## Looking through films with (100) faces for the target ionisation energy

We search 8 films with (100) faces for one with an ionisation energy of 7.5 eV, give or take 0.1 eV, running optB88-vdW in CP2K 2026.2 for one candidate at a time.

Earlier calculations supply the mean nearest-neighbour distance of the candidates. They appear in the following table.

```
candidate	crystal structure	film	mean nearest-neighbour distance (Å)
RbAuI3(100)	C2/m	11.7 Å	2.904
Sc2GeTe2Se2(100)	Imm2	8.5 Å	2.687
NaBF4(100)	Cmcm	6.8 Å	1.563
HfSnO4(100)	Cmmm	10.2 Å	2.035
SrS3(100)	Aea2	13.5 Å	2.335
ZrO2(100)	P4_2/nmc	8.9 Å	2.074
TiO2(100)	I4_1/amd	7.6 Å	1.866
HfNF(100)	Pmn2_1	8.3 Å	2.017
```

Among films with (100) faces, a larger mean nearest-neighbour distance mostly goes with a lower ionisation energy, according to earlier results. The search uses this to pick candidates. First candidate: NaBF4(100). Its ionisation energy comes out at 9.7 eV. Above target, so a larger mean nearest-neighbour distance is next: ZrO2(100) (2.074 Å) gives 5.6 eV. We fit a straight line to the last two results and find a mean nearest-neighbour distance of about 1.837 Å. Among the rest, TiO2(100) (1.866 Å) is nearest. It gives 7.5 eV. The result meets the target of 7.5 eV, so this crystal is the answer.